# Picking one of the crystals of space group Pmm2 by its minimum direct gap

Question: which of these 14 crystals of space group Pmm2 reaches a minimum direct gap of 2.1 eV, within 0.1 eV? We answer it with PBEsol in VASP, one candidate per run.

Here is the volume per atom for each candidate, taken from earlier calculations.

```json
[
  {"candidate": "Be3HgSe2S2", "volume per atom (Å³)": 17.98},
  {"candidate": "Si7Ge", "volume per atom (Å³)": 20.36},
  {"candidate": "Ba3SbP", "volume per atom (Å³)": 46.20},
  {"candidate": "BaCaSn2O6", "volume per atom (Å³)": 13.66},
  {"candidate": "Al2In2Sb3As", "volume per atom (Å³)": 30.13},
  {"candidate": "Zr3GeO8", "volume per atom (Å³)": 10.96},
  {"candidate": "MgCdTeSe", "volume per atom (Å³)": 30.37},
  {"candidate": "Hf3GeO8", "volume per atom (Å³)": 10.71},
  {"candidate": "Al3InAs2P2", "volume per atom (Å³)": 22.82},
  {"candidate": "Nb2CuBiO6", "volume per atom (Å³)": 11.96},
  {"candidate": "Al2In4As3P3", "volume per atom (Å³)": 24.91},
  {"candidate": "Ta2O5", "volume per atom (Å³)": 12.39},
  {"candidate": "Al3BAsP3", "volume per atom (Å³)": 18.61},
  {"candidate": "MgGa2GeN4", "volume per atom (Å³)": 11.63}
]
```

Which candidate comes next? For crystals of space group Pmm2, earlier results help. A larger volume per atom there mostly means a smaller minimum direct gap.

1. Candidate 1 is Al3BAsP3. We get a minimum direct gap of 0.6 eV.
2. The value is below the target. So the next crystal should have a smaller volume per atom. Hf3GeO8 has 10.71 Å³, and it gives 2.1 eV.

This matches the target of 2.1 eV. The search ends here.